For VSeS (single layer), the biaxial strain in its plane is sought that gives a maximum atomic spin moment of 0.58 μB to within 0.01 μB. Each setting is evaluated with PBE in FLEUR. Runs can be carried out at -0.5, 0, +0.5 and +1 %, and at no other settings.

Starting at 0 %, the calculation returns 0.50 μB. Because the value falls short of the target and one run gives no direction, the next calculation is made at +0.5 %, with the result 0.54 μB. A linear estimate based on the last two results gives about +1.00 %. At +1 %, the nearest available setting, the value is 0.58 μB. The result is close enough to the target value of 0.58 μB, so the search ends after three runs.